### Finding the strain along [0001] under uniaxial stress that gives Lu (hcp) a chosen density

At which strain along [0001] under uniaxial stress does the density of Lu (hcp) reach 10.17 g/cm³, to within 0.01 g/cm³? Calculations with r2SCAN in the unnamed code are used to find out. Only the settings -2, -1, 0, +1 and +2 % are available for calculation.

A first calculation at -1 % yields 10.10 g/cm³. The current value is too low. It is known that stretching a crystal usually lowers its density, so the appropriate next step is -2 %, for which the value is 10.17 g/cm³. The value lies inside the tolerance, so the search finishes with two runs.